Which of the crystals of space group Cm has the wanted band gap

I am looking for a crystal among 9 crystals of space group Cm whose band gap is 4.32 eV, within 0.20 eV. Each candidate is calculated in turn with PBEsol in Quantum ESPRESSO 7.5. All structures had first been relaxed using PBE. The following table gives the known mean atomic mass for every candidate.

| candidate | mean atomic mass (u) |
|---|---|
| MgGe2PbN4 | 54.10 |
| ScInN2 | 46.95 |
| AlGaIn2Se6 | 80.02 |
| Si2Ge5Sn | 67.25 |
| ScAl3O6 | 22.19 |
| Ta3NbN4O4 | 62.98 |
| Hf2SiGeO8 | 48.81 |
| Zn6CdHgSe8 | 83.57 |
| ZrTiPb2O6 | 64.95 |

For crystals of space group Cm, earlier results suggest that a higher mean atomic mass mostly goes with a smaller band gap, and the choice of candidates follows this. Starting with MgGe2PbN4, the band gap is 1.24 eV. That is too low, so the next candidate should have a lower mean atomic mass: ScAl3O6, with 22.19 u. It gives 4.27 eV. The search is complete after two runs, since this crystal is the one that was looked for.